Finding a crystal with a chosen ionisation energy among films with (100) faces

The target is an ionisation energy of 6.028 eV, within 0.100 eV, among 10 films with (100) faces. Calculations with HSE06@PBE in GPAW 26.7.0 were done for one candidate at a time. The geometries come from an earlier relaxation with LDA. The band gap of each candidate is already known from earlier calculations and is listed in the table below.

```
candidate,crystal structure,film,band gap (eV)
Zr2TeSO2(100),P2_1,17.4 Å,2.1
RbGaF4(100),I-4m2,3.7 Å,6.8
GaAlP2(100),P-4m2,9.6 Å,1.6
Li2LuCl5(100),I4/m,4.0 Å,3.6
Ga2O3(100),C2/m,17.7 Å,4.2
Ga2InAs3(100),Imm2,8.1 Å,1.6
SnSiO4(100),P-42_1m,6.7 Å,3.8
SiPbO4(100),Pmn2_1,6.0 Å,1.8
Zn3SeS2(100),Imm2,5.7 Å,3.3
KAuCl4(100),I4/mcm,10.6 Å,2.9
```

Earlier results for films with (100) faces show that those with a larger band gap mostly have a higher ionisation energy, and this was used to guide the choice of candidates. The search started with Ga2O3(100), giving an ionisation energy of 8.313 eV. Since the result is too high, I moved to SiPbO4(100), whose band gap is smaller at 1.8 eV, and this gives 8.823 eV. For SiPbO4(100) the value went the wrong way, which shows that the band gap does not decide everything. The search carries on from here. Since the result is too high, I moved to GaAlP2(100), whose band gap is smaller at 1.6 eV, and this gives 5.964 eV. This is within the tolerance, so this crystal is the one that was being looked for.